### Searching crystals of space group I-42m that contain selenium for a target elastic constant C11

The elastic constant C11 should be 52 GPa, within 2 GPa. Candidates: 13 crystals of space group I-42m that contain selenium, calculated in turn with PBEsol in VASP 6.6.1. Earlier calculations give the formation energy of each candidate:

| candidate | formation energy (eV/atom) |
|---|---|
| Ca2InAgSe4 | −1.0173 |
| Rb2ScInSe4 | −1.1663 |
| InCd2CuSe4 | −0.4776 |
| BeAg2SnSe4 | −0.3073 |
| Mg2AlCuSe4 | −0.8945 |
| Rb2GaInSe4 | −0.8977 |
| Mg2AlAgSe4 | −0.8976 |
| Rb2AlInSe4 | −0.9860 |
| NbCu3Se4 | −0.3107 |
| LiInCd2Se4 | −0.7006 |
| MgZn3Se4 | −0.7935 |
| Al4SeCN2 | −0.7669 |
| Cu2HgSiSe4 | −0.2809 |

Among crystals of space group I-42m that contain selenium, a higher formation energy has mostly gone with a higher elastic constant C11 in earlier results. The search uses this to pick candidates.

1. The first candidate is Cu2HgSiSe4. Its elastic constant C11 comes out as 92 GPa.
2. To bring the value down, InCd2CuSe4 is chosen for its lower formation energy (−0.4776 eV/atom). Result: 70 GPa.
3. A straight line through the last two results puts the target at a formation energy of about −0.6385 eV/atom. Nearest remaining: LiInCd2Se4 (−0.7006 eV/atom), which gives 51 GPa.

The result is close enough to 52 GPa, and the search ends with this crystal.